Calculations with PBEsol in VASP 6.6.1 were used to determine the strain along [010] under uniaxial stress at which the uniaxial stress of W4Mo3 (Fmm2) reaches 7.59 GPa, within 0.70 GPa. No settings other than -2, -1, +1 and +2 % were considered in the calculations.

The search is started at +1 %, where 3.69 GPa is obtained. The next run used +2 %, which gave 7.37 GPa. This setting was chosen on the side indicated by physics, since more stretching needs more tensile stress and the preceding value was too low. This value lies within the tolerance, so the search was concluded after two runs.